# Finding the biaxial strain in the (001) plane that gives ZrGeO4 (I4_1/a) a chosen volume per atom

Using PBEsol in the unnamed code, we will search for the biaxial strain in the (001) plane at which the volume per atom of ZrGeO4 (I4_1/a) comes to 10.49 Å³, allowing a deviation of 0.02 Å³. Keep in mind that runs can only be done at the following settings: -1.5, -0.75, 0, +0.75 and +1.5 %.

Starting at 0 %, the result is 10.40 Å³. So far the value is too low. Since stretching a crystal usually gives it more volume, the next setting should lie on the side this points to, so we try +1.5 %. It gives 10.58 Å³. A straight line through the last two runs reaches the target at about +0.75 %. The nearest available setting is +0.75 %, which gives 10.49 Å³. We are now within the tolerance, which ends the search after three runs.